## Target density for WMo3 (R-3m): search over strain along [1-100] under uniaxial stress

Goal: a density of 12.37 g/cm³ for WMo3 (R-3m), within 0.01 g/cm³, by varying the strain along [1-100] under uniaxial stress. All runs use EAM in LAMMPS. Calculations can be run at -2.4, -1.2, 0, +1.2 and +2.4 % and at no other settings.

Starting at 0 %, the result is 12.43 g/cm³. So far the value is too high. Given that stretching a crystal usually lowers its density, +2.4 % is run next and produces 12.32 g/cm³.

From a straight line through the last two results, the target lies near +1.3 %. At +1.2 %, the closest available setting, the result is 12.37 g/cm³. That is close enough to 12.37 g/cm³, and no further runs are made.